Selection by band gap from crystals of space group C2/c that contain oxygen

For 10 crystals of space group C2/c that contain oxygen I look for a band gap of 7.08 eV, allowing 0.08 eV. The band gap is calculated in GPAW 26.7.0 with HSE06@PBE, one candidate after another. Before these calculations I relaxed the crystal structures with a different method, PBEsol. Known beforehand is the mean atomic mass of each candidate. It is listed here.

| candidate | mean atomic mass (u) |
|---|---|
| La2SeO6 | 50.3 |
| Al2Si2O7 | 20.2 |
| Ba2TeO5 | 60.3 |
| Sr2TeO5 | 47.9 |
| CdSe2O5 | 43.8 |
| Mg2Te3O8 | 43.0 |
| YNbO4 | 41.0 |
| CaZnSi2O6 | 25.8 |
| Ca2TeO5 | 36.0 |
| LiTaGeO5 | 42.6 |

In earlier results for crystals of space group C2/c that contain oxygen, crystals with a higher mean atomic mass mostly had a smaller band gap. I rely on this when picking the next candidate.

A first calculation, for Sr2TeO5, gives a band gap of 4.23 eV.

To bring the value up I take Al2Si2O7, whose mean atomic mass of 20.2 u is lower. It yields 7.11 eV.

The search is complete after two runs, since this is the crystal sought.